The aim is to identify which of 13 crystals of space group I4/mmm has a mean nearest-neighbour distance of 2.6242 Å, to within 0.0200 Å. The mean nearest-neighbour distance is calculated with LDA in CP2K, one candidate at a time. The following table lists the known mean atomic mass of each candidate.

```
candidate  mean atomic mass (u)
Zr4Sb4C                    96.0
Rb2HgF4                    63.9
Al3In                      48.9
Sn3SeS2                    83.2
Zr2Pb3Se7                 113.1
Sn                        118.7
Al                         27.0
ZrGa3                      75.1
Zr2Pb3S7                   85.7
Zr2Pb3Te7                 141.4
Mg3Zn2O5                   28.4
Pb3SeS2                   127.4
Sb2SeO2                    70.9
```

As earlier results for crystals of space group I4/mmm show, those with a higher mean atomic mass mostly have a larger mean nearest-neighbour distance as well, and this relationship informs the order in which candidates are examined.

1. Starting with Rb2HgF4, the calculated mean nearest-neighbour distance is 2.3421 Å.
2. Since the result falls short of the target, the next candidate is chosen with a higher mean atomic mass. This is Zr4Sb4C, with a mean atomic mass of 96.0 u, and its calculation yields 2.6163 Å.

With this result, the crystal sought has been found, the target of 2.6242 Å having been met after two runs.